# Finding a crystal with a wanted elastic constant C12 among crystals with the rock-salt structure

Which of 10 crystals with the rock-salt structure has an elastic constant C12 of 68.75 GPa, within 4.00 GPa? To find out, I calculated the elastic constant C12 of the candidates one at a time with PBEsol in GPAW.

From earlier calculations, the mean nearest-neighbour distance of every candidate is already known. The values are as follows.

```
candidate  mean nearest-neighbour distance (Å)
PdSe                                     2.601
LuS                                      2.656
WC                                       2.173
ScBi                                     2.969
LuSe                                     2.777
YTe                                      3.036
LuTe                                     2.974
TiC                                      2.149
SnO                                      2.515
CdS                                      2.696
```

The search was guided by a trend seen in earlier results for crystals with the rock-salt structure, namely that a larger mean nearest-neighbour distance mostly comes with a lower elastic constant C12.

For ScBi, the first candidate, the result was 22.32 GPa. This value is too low. A smaller mean nearest-neighbour distance was called for, so I chose CdS, at 2.696 Å, which gave 55.28 GPa. A linear estimate from the last two results gives a mean nearest-neighbour distance of about 2.584 Å. The closest remaining candidate is PdSe, with 2.601 Å, which gave 69.31 GPa. This result, 69.31 GPa for PdSe, is within the tolerance, so the search ended after three runs.